Target c-axis product of resistivity and mean free path of Ta2C (CdI2 type) via control of biaxial strain in the (0001) plane

This search determines the biaxial strain in the (0001) plane that brings the c-axis product of resistivity and mean free path of Ta2C (CdI2 type) to 21.598 ×10⁻¹⁶ Ω m², within 0.040 ×10⁻¹⁶ Ω m². Calculations use PBEsol and are performed in the unnamed code. Runs are available only at the following settings: -3.6, -2.4, -1.2 and 0 %.

The first run is made at 0 % and gives 21.505 ×10⁻¹⁶ Ω m².

The first run used a setting at one end of the available range and gave a value below the target. Only settings on one side remain. The next run uses -1.2 % and gives 21.606 ×10⁻¹⁶ Ω m². This meets the target: at -1.2 % the value is 21.606 ×10⁻¹⁶ Ω m². The search used two runs.